Crystals of space group C2 that contain arsenic: finding a match for a target effective hole mass

Here we have 9 crystals of space group C2 that contain arsenic, and we want the one whose effective hole mass is 0.16 mₑ, within 0.01 mₑ. We'll compute effective hole mass candidate by candidate with r2SCAN in VASP. The table below collects the band gap of the candidates, as found in earlier calculations.

```
candidate	band gap (eV)
Cd2Ge2AsP3	0.9
Ga5As2P3	1.7
Ga2In3As5	0.3
Mg2Ge2SbAs3	0.9
AlGa5Sb4As2	0.6
Al8Sb4As3P	1.5
Mg2Ge2SbAs2P	1.1
Al2In4Sb3As3	0.6
In5As3P2	0.5
```

So to pick the next candidate, we lean on what earlier results show for crystals of space group C2 that contain arsenic: those with a larger band gap mostly have a larger effective hole mass.

Starting with Mg2Ge2SbAs2P, the result is 0.20 mₑ.

Since the result is above the target, we pick Cd2Ge2AsP3 with its smaller band gap of 0.9 eV. That gives 0.16 mₑ.

So the search stops here: this crystal is the one, found after two runs.